Search over 13 films with (111) faces that contain ruthenium for a work function of 5.21 eV, within 0.05 eV. Method: PBEsol. Program: VASP. One candidate per run. From earlier calculations, the candidates have the following values of mean nearest-neighbour distance.

```
candidate       crystal structure                     film  mean nearest-neighbour distance (Å)
Fe9Pt5Ru6(111)                  –  11 Å, Ru at the surface                                2.531
IrRu2Ge3(111)                   –  14 Å, Ir at the surface                                2.479
Pd2Ru(111)                      –  13 Å, Ru at the surface                                2.669
Ir3Ru2(111)                     –  11 Å, Ru at the surface                                2.636
Ru3Sb(111)             Cu3Au type                    9.0 Å                                2.648
FeRu(111)                       –   8 Å, Ru at the surface                                2.407
AgRu2Ge3(111)                   –  14 Å, Ag at the surface                                2.437
Ru(111)                       fcc                    4.4 Å                                2.505
Fe7Ru2(111)                     –   7 Å, Ru at the surface                                2.389
CoRu(111)                       –   8 Å, Ru at the surface                                2.444
Pt2Ru(111)                      –  14 Å, Ru at the surface                                2.680
Ru2P(111)            antifluorite                    6.3 Å                                2.352
Ru2SiGe3(111)                   –  14 Å, Si at the surface                                2.486
```

Among films with (111) faces that contain ruthenium, those with a larger mean nearest-neighbour distance mostly have a larger work function. The search uses this. The first candidate is IrRu2Ge3(111). Its work function is 5.65 eV. That is too high. So the next candidate has a smaller mean nearest-neighbour distance: Ru2P(111), with 2.352 Å. It gives 4.74 eV. Linear estimate: a mean nearest-neighbour distance of about 2.418 Å. Nearest remaining candidate: FeRu(111), with 2.407 Å. Result: 5.17 eV. This is the crystal searched for. The search ends.